SnSiO4 (C2): biaxial strain in the (100) plane for a specified density

This search finds the biaxial strain in the (100) plane for which SnSiO4 (C2) reaches a density of 3.031 g/cm³, with a tolerance of 0.010 g/cm³. Runs use SevenNet-0 in SevenNet. Permitted settings for the runs are -1.5, 0, +1.5 and +3 %. Intermediate values are not available.

Starting at +1.5 % gives 3.097 g/cm³. Stretching a crystal usually lowers its density. As the value is too high, +3 % is the next setting to try. It gives 3.028 g/cm³. With this result inside the tolerance, the search ends. It took two runs.